At what pressure does the maximum zone-centre phonon frequency without LO shift of InP (zinc blende) come to 307.56 cm⁻¹, within 2.00 cm⁻¹? This is settled by calculations with PBEsol in Quantum ESPRESSO 7.5. Runs could be performed at 0, 2, 4 and 6 GPa and at no other settings.

The first run, at 0 GPa, gives 295.98 cm⁻¹. The value from the first run, made at an extreme setting, lies below the target. With the search thus confined to one side, 4 GPa follows and gives 317.00 cm⁻¹. By a linear estimate from the last two runs, the target lies at about 2.2 GPa. The nearest setting, 2 GPa, yields 306.92 cm⁻¹. The result meets the target of 307.56 cm⁻¹ within the tolerance, so the search stops here.